Finding a target electron affinity among sheets that contain oxygen

Among 14 sheets that contain oxygen, we seek one whose electron affinity is 6.88 eV, to within 0.20 eV. Runs in Quantum ESPRESSO with rev-vdW-DF2 give the electron affinity candidate by candidate. Earlier calculations supply the band gaps listed here for all candidates.

| candidate | form | band gap (eV) |
|---|---|---|
| Pb3SO6 | 2 layers | 2.86 |
| Tl4O3 | single layer | 1.10 |
| V2Sn3O8 | 3 layers | 2.07 |
| NiPtO4 | 2 layers | 0.53 |
| CdPb3O4 | 2 layers | 1.35 |
| SnPbO2 | single layer | 2.43 |
| CrWO6 | single layer | 0.20 |
| GeO | 5 layers | 1.22 |
| As3H5O10 | 2 layers | 3.18 |
| MgH2O2 | 3 layers | 3.01 |
| BiIO | 2 layers | 1.45 |
| WBr2O2 | single layer | 0.65 |
| SnPHO3 | single layer | 4.05 |
| ZnPtO2 | 2 layers | 0.73 |

Earlier results for sheets that contain oxygen show a trend: as the band gap grows, the electron affinity mostly falls. This trend steers the choice of the next candidate.

The first calculation treats As3H5O10 and yields 4.43 eV. Since the value is too low, we choose BiIO, whose band gap is smaller at 1.45 eV. Its result is 4.99 eV. That is too low, so the next candidate has a smaller band gap: CrWO6, at 0.20 eV. It gives 8.50 eV. By a straight line through the last two results, the target lies near a band gap of 0.78 eV. Closest among those left is ZnPtO2 with 0.73 eV, and it gives 5.20 eV. The last two results, joined by a straight line, call for a band gap near 0.46 eV. Among the candidates left, NiPtO4 at 0.53 eV comes nearest and gives 6.98 eV. The value falls within the tolerance, which makes this the crystal the search looks for.